Matching a target formation energy among crystals of space group Cmmm

Which of 13 crystals of space group Cmmm had a formation energy of -1.836 eV/atom, to within 0.100 eV/atom, was determined by calculating one candidate at a time with PBEsol in Quantum ESPRESSO 7.5. The known values of mean atomic mass for the candidates were:

```
candidate  mean atomic mass (u)
BeCdF4                    32.90
SnTeO4                    51.72
Al3NiRu2                  56.96
Al3Cu5                    49.83
Hf3TiC4                   78.92
Co3PtSi8                  49.71
ScZr2InN4                 49.78
NbAl                      59.94
ScSbO4                    38.45
NbMo                      94.43
AgIr3                    171.13
TiSi3O8                   21.68
FeCuBr4                   73.17
```

The choice of candidates followed earlier results for crystals of space group Cmmm, in which a higher mean atomic mass mostly came with a higher formation energy.

The first candidate was NbMo, with a formation energy of -0.084 eV/atom. The value lay above the target. BeCdF4, with a lower mean atomic mass of 32.90 u, was calculated next and gave -2.477 eV/atom. A straight line through the last two results put the target at a mean atomic mass of about 49.38 u. Of the remaining candidates, Co3PtSi8 (49.71 u) came nearest and gave -0.553 eV/atom. From the last two results, a straight line gave a mean atomic mass of roughly 38.50 u for the target. ScSbO4, with 38.45 u, was nearest among those left and gave -2.394 eV/atom. After four runs, the search was closed with no crystal found. The guiding rule and the earlier results placed the mean atomic mass of the wanted crystal between 38.45 u and 49.71 u. No candidate left to try lay in this interval. The nearest value obtained was -2.394 eV/atom, for ScSbO4.